Target effective electron mass among crystals of space group P3m1

Target: an effective electron mass of 0.34 mₑ ± 0.04 mₑ, sought among 14 crystals of space group P3m1. Each candidate is a separate SCAN calculation in VASP. Earlier calculations give the following values of minimum direct gap for the candidates:

<table>
<tr><th>candidate</th><th>minimum direct gap (eV)</th></tr>
<tr><td>Ca2PI</td><td>2.6</td></tr>
<tr><td>Al2BP3</td><td>1.6</td></tr>
<tr><td>La2LuYO6</td><td>4.6</td></tr>
<tr><td>GaB2PN2</td><td>1.5</td></tr>
<tr><td>La2YScO6</td><td>4.1</td></tr>
<tr><td>Ca2SbI</td><td>2.2</td></tr>
<tr><td>ScGaInN3</td><td>2.2</td></tr>
<tr><td>HfSiC2</td><td>1.6</td></tr>
<tr><td>LuYO3</td><td>4.8</td></tr>
<tr><td>YbMg2BiSb</td><td>1.2</td></tr>
<tr><td>In3BN4</td><td>0.4</td></tr>
<tr><td>InAlSb2</td><td>0.6</td></tr>
<tr><td>AlGa2As2P</td><td>1.3</td></tr>
<tr><td>InAlN2</td><td>1.3</td></tr>
</table>

The choice was guided by earlier results for crystals of space group P3m1: where the minimum direct gap is larger, the effective electron mass is mostly larger as well.

1. The search begins with ScGaInN3, whose effective electron mass comes out at 0.40 mₑ.
2. Too high. Moving to a smaller minimum direct gap, the search takes Al2BP3, at 1.6 eV, which returns 0.35 mₑ.

The result lies within the tolerance, which makes this the crystal being looked for.